Finding the pressure that gives BaO (rock salt) a set maximum zone-centre phonon frequency without LO shift

Task: find the pressure at which the maximum zone-centre phonon frequency without LO shift of BaO (rock salt) reaches 94.1 cm⁻¹ within 2.0 cm⁻¹, using PBEsol calculations in the unnamed plane-wave code. The search is restricted to the settings 0, 2, 4 and 8 GPa.

The first run, at 4 GPa, gives 105.7 cm⁻¹. The value exceeds the target. A second run at 2 GPa, to find the direction, gives 93.6 cm⁻¹. This lies within the tolerance. Done after two runs. An interpolation between the runs gives about 2.08 GPa for exactly 94.1 cm⁻¹.